Screening crystals of four elements by effective electron mass

The aim is to find, among 10 crystals of four elements, a crystal whose effective electron mass comes to 0.225 mₑ within 0.020 mₑ. The effective electron mass of one candidate at a time is calculated with rSCAN in GPAW. The geometries come from an earlier relaxation with PBE and were kept as they were for the present calculations.

The following table lists the candidates together with their band gap, which earlier calculations had already provided.

```
candidate              band gap (eV)
Al2CuAgS4 (I-4)                  2.0
Al2GaBN4 (Pm)                    4.1
AlGaInN3 (P3m1)                  1.1
AlGaBN3 (P3m1)                   3.8
AlCuSiSe4 (I-4)                  2.1
CsKTeCl6 (F-43m)                 2.9
GaAgAsCl (I2_12_12_1)            0.7
GaAuAsCl (I2_12_12_1)            0.6
Li3PSe2S2 (Fmm2)                 2.1
TaCu3SeS3 (R3m)                  2.0
```

For crystals of four elements, earlier results show that the band gap and the effective electron mass mostly rise together, with a larger band gap usually meaning a larger effective electron mass. This pattern guided which candidates were tried. The search starts with GaAuAsCl, whose effective electron mass comes out at 0.121 mₑ. Being below the target, this calls for a larger band gap. The next candidate is therefore AlGaInN3, whose band gap of 1.1 eV leads to 0.165 mₑ. That result is too low, so the next candidate is a crystal with a larger band gap: Al2CuAgS4, whose band gap is 2.0 eV. It gives 0.230 mₑ. This crystal is the one that was looked for, and the search stopped here.